Finding a wanted electron affinity among films that contain lead

Using VASP with HSEsol, we go through 8 films that contain lead, one at a time, to find an electron affinity of 4.01 eV within 0.03 eV. Before these calculations, all structures had been relaxed with PBE. Earlier calculations give the band gap of each candidate, listed below.

| candidate | crystal structure | film | band gap (eV) |
|---|---|---|---|
| PbSnS2(11-20) | R-3m | 4.2 Å | 2.08 |
| Sn2Pb3Se3S2(11-20) | R-3m | 8.6 Å | 1.55 |
| CsPbI3(010) | Pnma | 7.3 Å | 3.46 |
| SnPbTeS(11-20) | R3m | 11.0 Å | 0.85 |
| Pb2TeSe(11-20) | R-3m | 9.0 Å | 1.51 |
| SnPb4SeS4(100) | I4mm | 8.5 Å | 1.73 |
| SnPb2SeS2(11-20) | P3m1 | 6.4 Å | 0.89 |
| Sn2PbS3(10-10) | P-3m1 | 14.5 Å | 1.17 |

We let earlier results for films that contain lead guide the choice. In those, the ones with a larger band gap mostly have a smaller electron affinity.

We start with Sn2Pb3Se3S2(11-20), whose electron affinity comes out as 3.49 eV.

With the result below the target, the next choice is SnPbTeS(11-20), which has a smaller band gap of 0.85 eV. Its result is 3.98 eV.

This is close enough, so the search ends with this crystal after two runs.